Calculations with revTPSS in VASP 6.6.1, performed for one candidate at a time, were used to find which of 8 crystals that contain indium has an effective hole mass of 0.22 mₑ, within 0.03 mₑ.

Earlier calculations provide the band gap for every candidate, as given below.

```
candidate         band gap (eV)
Ga3InAsP3 (Cm)            1.050
Al3InO6 (R3)              3.581
Ga3InSbP3 (Cm)            0.529
InAlSb2 (P-4m2)           0.709
AlGaIn2P4 (I-4)           1.569
AlInP2 (P-4m2)            1.582
Al2Ga2InAs5 (Cm)          0.960
In2CdS4 (spinel)          1.358
```

Earlier results for crystals that contain indium show that those with a larger band gap mostly have a larger effective hole mass, and this trend guided the choice of candidates.

Starting with AlInP2, we obtain an effective hole mass of 0.26 mₑ.

With the value above the target, we turned to AlGaIn2P4, whose band gap is smaller at 1.569 eV, giving 0.23 mₑ.

This crystal is therefore the one sought, and the search ended after two runs.